Candidates come from a set of 13 crystals that contain iron, and MEAM calculations in LAMMPS give the density of each in turn until one reaches 8.24 g/cm³, within 0.08 g/cm³. The table below lists the known mean atomic mass for every candidate.

| candidate | mean atomic mass (u) |
|---|---|
| CrFe (CsCl type) | 53.9 |
| Fe2Ni (I4/mmm) | 56.8 |
| FePd (R-3m) | 81.1 |
| FePt3 (P4/mmm) | 160.3 |
| FeCo (Cm) | 57.4 |
| MnFe2Co2Ni7 (Pmmm) | 57.9 |
| MnFeCo2 (Imm2) | 57.2 |
| Fe4Co (I4/mmm) | 56.5 |
| FeCo (Cmme) | 57.4 |
| Fe2Co3Ni2 (I4mm) | 58.0 |
| MnFe6 (C2/m) | 55.7 |
| Fe7Ni2 (P-31m) | 56.5 |
| FeCo2Ni (Pmm2) | 58.1 |

Among crystals that contain iron, a higher mean atomic mass mostly goes with a higher density, according to earlier results. The search uses this to choose among the candidates.

The first candidate is FePd, with a density of 9.84 g/cm³. Since the value is too high, the next choice is FeCo2Ni, with a lower mean atomic mass of 58.1 u. The calculation returns 8.58 g/cm³. To bring the result down toward the target, we choose a lower mean atomic mass: CrFe with 53.9 u, giving 7.56 g/cm³. The result lies below the target. We move to a higher mean atomic mass and take Fe2Co3Ni2 (58.0 u), which yields 8.55 g/cm³. This is too high, so the next candidate has a lower mean atomic mass: MnFe6, at 55.7 u. It gives 7.83 g/cm³. To bring the result up toward the target, we choose a higher mean atomic mass: FeCo (Cm) with 57.4 u, giving 8.27 g/cm³. This crystal matches the target of 8.24 g/cm³, so no further candidate is needed.